We look for a longitudinal speed of sound of 4.597 km/s, within 0.200 km/s, among 15 crystals that contain tin. The candidates are calculated one after the other with PBEsol, run in VASP 6.6.1.

Before we begin, it helps to see what is known. Earlier calculations give the following mean nearest-neighbour distances for the candidates.

| candidate | structure | mean nearest-neighbour distance (Å) |
|---|---|---|
| CdSnO2 | P4/mmm | 2.4185 |
| PtSnTe4 | P2/m | 2.7620 |
| SiSn2Pb | P-4m2 | 2.7005 |
| Si4SnC5 | I-4 | 1.9134 |
| ZnSnAs2 | P-4m2 | 2.4919 |
| LaSn3 | Cu3Au type | 3.3456 |
| SnS | rock salt | 2.8702 |
| HfTiSn2O8 | P-1 | 2.0029 |
| MgSnAs2 | I-42d | 2.6160 |
| SnC | P6_3mc | 2.1783 |
| SnTe | rock salt | 3.1453 |
| Si3Ge2SnN8 | C2 | 1.7719 |
| CsKSnCl6 | F-43m | 2.7016 |
| LuCdSn | half-Heusler | 2.9235 |
| BaZr2SnO6 | Pmm2 | 2.1564 |

For crystals that contain tin, earlier results suggest a pattern. Where the mean nearest-neighbour distance is larger, the longitudinal speed of sound is mostly lower. We let this guide the search. First in line is PtSnTe4. The calculated longitudinal speed of sound is 3.239 km/s. That is too low, so next we pick a crystal with a smaller mean nearest-neighbour distance: ZnSnAs2, at 2.4919 Å. It gives 4.322 km/s. A straight line through the last two results puts the target at a mean nearest-neighbour distance of about 2.4233 Å. Of the crystals left, CdSnO2 comes nearest, with 2.4185 Å. It gives 4.774 km/s. This is within the tolerance of the target, so this crystal is the one we were looking for.